This search finds the volume per atom for which the pressure of Al (diamond) equals 1.3 GPa within 0.4 GPa. Calculations: BLYP, VASP 6.6.1. Calculations exist for 25.691, 26.857, 28.026, 29.194, 30.361, 31.529 and 32.697 Å³ and for no other settings.

First run: 26.857 Å³, giving 3.1 GPa.

So far the result is too high. We know that a smaller volume means a higher pressure. This points to 29.194 Å³, which gives 0.1 GPa.

A straight line through the last two points gives about 28.3 Å³. The nearest available setting is 28.026 Å³. It yields 1.4 GPa.

At 28.026 Å³, the value is 1.4 GPa, close enough to 1.3 GPa. Total: three runs.